## Which of the crystals that contain caesium has the wanted effective hole mass

Which of 9 crystals that contain caesium has an effective hole mass of 0.8 mₑ, within 0.1 mₑ? The effective hole mass is calculated with r2SCAN in VASP 6.6.1, one candidate at a time. The geometry of each crystal was taken from a previous relaxation with PBEsol. We begin from earlier calculations, which give the following band gap for the candidates.

```
candidate    structure  band gap (eV)
Cs2AgBiF6        Fm-3m          3.106
CsSnI2Cl          Pmmm          1.833
CsAuI2Cl        I4/mmm          0.492
CsYCdSe3          Cmcm          2.684
Cs3Sb2Cl9         P321          2.449
Cs2Sn2I3Cl3      P-4m2          0.434
Cs2Ge2I3Cl3      P-4m2          0.509
CsRbAu2Te2        Pmm2          1.264
Cs4ClF3          Pm-3m          5.667
```

For crystals that contain caesium, earlier results show that band gap and effective hole mass mostly rise together: a larger band gap usually means a larger effective hole mass. The choice follows from this. We begin with CsAuI2Cl. Its effective hole mass comes out as 0.1 mₑ. Since the value is too low, we choose Cs3Sb2Cl9, whose band gap is larger, at 2.449 eV. Its result is 0.9 mₑ. With 0.9 mₑ, Cs3Sb2Cl9 meets the target. In all, two runs were needed.